The pressure giving VGaPb2O6 (P4/mmm) a mean nearest-neighbour distance of 2.0259 Å (within 0.0020 Å) is sought. Each run uses PET-MAD-S 1.6 in UPET. Runs are available only at 0, 4, 8 and 12 GPa.

First run at 0 GPa gives 2.0519 Å. 4 GPa was chosen next because pressure usually brings the atoms closer together and the value so far is too high. It gives 2.0390 Å. Estimate by straight line: 8.1 GPa. Next run at 8 GPa: 2.0271 Å. 8 GPa gives 2.0271 Å, which meets the target of 2.0259 Å. Three runs in total.